The aim is to find the biaxial strain in the (001) plane at which the density of states near the Fermi level of RbCeSeO (Pmm2) reaches 1.56 states/eV per atom within 0.01 states/eV per atom. Each run uses PBEsol in the unnamed plane-wave code. Only the settings 0, +1.2, +2.4 and +3.6 % are available for calculation.

A first calculation at 0 % gives 1.50 states/eV per atom. A value that is too low at the end of the range leaves only one direction open. This was the case for the first run. The next run used +2.4 %. The calculation gave 1.56 states/eV per atom. The target is met within the tolerance. The search ends with this run.